Goal: find, among 13 crystals that contain gallium, a crystal whose formation energy is −1.16 eV/atom give or take 0.07 eV/atom. Method: PBE, code: Quantum ESPRESSO 7.5, one crystal per run.

The following table collects the volume per atom of the candidates from earlier calculations.

| candidate | structure | volume per atom (Å³) |
|---|---|---|
| AlGaCu2S4 | I-4 | 18.9 |
| Sc4GaIn2N7 | Imm2 | 11.7 |
| ScGaO3 | R3c | 11.0 |
| Cr6GaBi | P-6m2 | 13.9 |
| Ga4As3P | R3m | 23.0 |
| AlGa | R-3m | 17.4 |
| YScGa2N4 | R3m | 11.4 |
| AlGaAg2O4 | P-6m2 | 12.0 |
| GaAl3N4 | P-43m | 10.9 |
| AlGaBSb3 | C222_1 | 25.5 |
| Al3GaFeNi3 | P4mm | 12.1 |
| Nb3Ga | Cu3Au type | 17.3 |
| Ga3SbP2 | P3m1 | 23.7 |

Earlier results for crystals that contain gallium show that those with a larger volume per atom mostly have a higher formation energy. We use this to guide the choice among the candidates.

1. For AlGaBSb3, the first candidate, the formation energy is 0.09 eV/atom.
2. The result is above the target. We move to a smaller volume per atom and pick Nb3Ga (17.3 Å³), which gives −0.13 eV/atom.
3. To bring the value down we choose a smaller volume per atom: GaAl3N4 has 10.9 Å³ and gives −1.14 eV/atom.

That is within the tolerance, so this is the crystal we were looking for.